Search over biaxial strain in the (001) plane for the minimum direct gap of GeSnC2 (Cm)

At which biaxial strain in the (001) plane does the minimum direct gap of GeSnC2 (Cm) reach 2.16 eV, within 0.01 eV? Calculations with r2SCAN in GPAW answer this. The data set covers -0.5, 0, +0.5 and +1 % and no other settings.

First run: at 0 %, 2.23 eV. Too high. A single run gives no direction, so we try +1 %. The result is 2.09 eV.

A straight line through the last two runs reaches the target at about +0.50 %. The nearest available setting is +0.5 %. It gives 2.17 eV. That is within the tolerance. In total the search took three runs.